## Finding the biaxial strain in the (001) plane that gives BaSn2PbO6 (Amm2) its wanted mean nearest-neighbour distance

We ask at which biaxial strain in the (001) plane the mean nearest-neighbour distance of BaSn2PbO6 (Amm2) reaches 2.1719 Å, within 0.0007 Å, and answer this with calculations using r2SCAN in the unnamed code. Only the settings -1, -0.5, 0, +0.5 and +1 % enter the calculations, so the answer must come from among them.

The first run, at -0.5 %, gives 2.1626 Å. The search now has a value that is too low. Because stretching a crystal usually moves its atoms apart, it turns to 0 %, and this run produces 2.1656 Å.

A linear estimate places the target at about +1.05 %. Taking the nearest available setting, +1 %, we obtain 2.1719 Å. The value now falls within the tolerance, which ends the search after three runs.